Finding the share of P replaced by Sb that gives LiZnP (half-Heusler) the right Young's modulus

The question is which share of P replaced by Sb gives LiZnP (half-Heusler) a Young's modulus of 110.86 GPa, within a tolerance of 3.00 GPa. Each step is a calculation with PET-MAD-S 1.6, carried out in UPET. Because runs can only be performed at 0, 25, 50, 75 and 100 %, the question comes down to choosing among these settings.

Starting at 50 %, the calculation returns 95.80 GPa. Too low, then. With just one result there is no telling which way to turn, so the search tries 25 % next and obtains 112.05 GPa. This is within the tolerance of the target value, so no further runs are needed. To reach exactly 110.86 GPa, interpolation between the runs points to about 26.8 %.